Here the target is a density of 7.363 g/cm³ for Nb2AsP (Pc), within 0.020 g/cm³, and the quantity we vary is the pressure. Calculations are done with PBE in VASP. Keep in mind that calculations are available only at 0, 3, 6 and 12 GPa, so the answer has to be one of these settings.

A first run at 0 GPa gives 7.192 g/cm³.

So far the result is too low. Recall that pressure raises the density. Following that, we try 3 GPa next and obtain 7.313 g/cm³.

Since the last step helped but did not reach the target, we push on to 6 GPa and get 7.428 g/cm³.

The search ends without a match. The neighbouring settings 3 GPa and 6 GPa give results on either side of 7.363 g/cm³, and both fall outside the tolerance. Of the two, 3 GPa comes closest, at 7.313 g/cm³. Interpolating linearly between them puts the target at about 4.3 GPa.